Among 8 crystals of the CsCl type, I looked for one with a Drude plasma energy of 4.742 eV (within 0.100 eV), calculating candidates one by one with LDA in FLEUR. The crystal structures had been relaxed with PBE before these calculations.

Earlier calculations provide the Fermi velocity for every candidate, as shown in the following table.

```
candidate  mean Fermi velocity (×10⁵ m/s)
InRh                                3.882
YZn                                 2.932
GaRu                                4.701
YMg                                 2.794
GaNi                                6.729
TiRu                                6.359
GaCo                                2.664
AlRh                                5.412
```

The choice of the next candidate is guided by earlier results for crystals of the CsCl type, in which a higher Fermi velocity mostly coincided with a higher Drude plasma energy.

Starting with YMg, the result is 3.732 eV. The value is too low. Moving to a higher Fermi velocity, the next candidate was InRh, with 3.882 ×10⁵ m/s, and it gave 4.804 eV. With this result, the crystal sought has been found, after two runs.